## Strain along [010] under uniaxial stress as a control parameter for the volume per atom of MgCd2Se3 (Cmc2_1)

We want to find the strain along [010] under uniaxial stress at which MgCd2Se3 (Cmc2_1) has a volume per atom of 27.554 Å³, to within 0.007 Å³. The calculations are done with PET-OMAD-S in UPET 0.3.1. Each run must use one of the settings -1, -0.5, 0, +0.5 and +1 %. Other settings are not available.

At 0 %, the first calculation gives 27.483 Å³. Known from physics: stretching a crystal usually gives it more volume. With the current value too low, the search moves to +1 % and obtains 27.554 Å³. This lies within the tolerance around the target of 27.554 Å³, so the search ends after two runs.